Among 10 crystals of 5 elements, one with a minimum direct gap of 5.54 eV within 0.10 eV is sought. Each candidate is calculated separately using LDA in ABINIT. Structural relaxation had been carried out beforehand with PBEsol.

For all candidates the mean atomic mass is known in advance. The values are:

```
candidate    structure  mean atomic mass (u)
BaNaNbSnO6       F-43m                 46.79
Cs2LiIrC6N6      Fm-3m                 38.82
KBaHfNbO6        F-43m                 54.38
KBe2BO3F2          R32                 17.10
BaNaHfNbO6       F-43m                 52.77
KBaNbPbO6        F-43m                 57.25
KBe2BO3F2         R-3c                 17.10
KBaNbSnO6        F-43m                 48.40
BaNaZrNbO6       F-43m                 44.04
KBaZrNbO6        F-43m                 45.66
```

Among crystals of 5 elements, a higher mean atomic mass has mostly gone together with a smaller minimum direct gap in earlier results, and the choice was made accordingly. The search begins with BaNaZrNbO6, which gives 2.31 eV. Since the value is too low, the next candidate should have a lower mean atomic mass. KBe2BO3F2 (R32) (17.10 u) is chosen and gives 5.96 eV. The result is too high, so a crystal with a higher mean atomic mass is chosen next: Cs2LiIrC6N6, with 38.82 u. It gives 5.51 eV. This crystal is therefore the one that was looked for.